Target: a transverse speed of sound of 3.75 km/s, within 0.09 km/s, from a pool of 16 crystals that contain calcium. Each run covers one candidate, using LDA in SIESTA 5.4.2. Each candidate's mean atomic mass is known beforehand and given below.

```
candidate	mean atomic mass (u)
CaNbO3 (cubic perovskite)	36
CaPbSe2 (R-3m)	101
Ba2CaMoO6 (Fm-3m)	51
CaSiGe (R3m)	47
Ca2WMoO8 (I-4)	41
CaTe (rock salt)	84
CaTiO3 (cubic perovskite)	27
Ca2MgAsN (P4/mmm)	39
NaCaP (P-62m)	31
CaMg3Se4 (Pm-3m)	54
Sr2CaMoO6 (Fm-3m)	41
CaLi2 (cubic Laves)	18
BaCaLi2H6 (Fm-3m)	20
CaPd (CsCl type)	73
CaAg2GeO4 (I-42m)	49
CaSnTe2 (P4/mmm)	103
```

Among crystals that contain calcium, a higher mean atomic mass has mostly gone with a lower transverse speed of sound in earlier results, and the search uses this as a guide.

For CaTe, the first candidate, the result is 2.47 km/s. Below target, so we choose a lower mean atomic mass. Ba2CaMoO6 (51 u) gives 3.60 km/s. A linear estimate based on the last two results gives a mean atomic mass of about 47 u. Of the remaining crystals, CaSiGe is closest at 47 u, and its result is 3.69 km/s. This crystal is the one sought, so the search ends after three runs.